At which biaxial strain in the plane normal to [001] does the pressure of GaN (wurtzite) come to −5.16 GPa, within 0.20 GPa? LDA calculations in the unnamed plane-wave code were used to find out. No runs could be made outside the settings +1.2, +1.8, +2.4 and +3 %.

Run one was done at +3 % and gave −8.13 GPa.
It was known that stretching a crystal lowers the pressure in it. As the current value was too low, the search moved to +1.8 %, which gave −5.12 GPa.
That value lay within the tolerance, and the search was closed.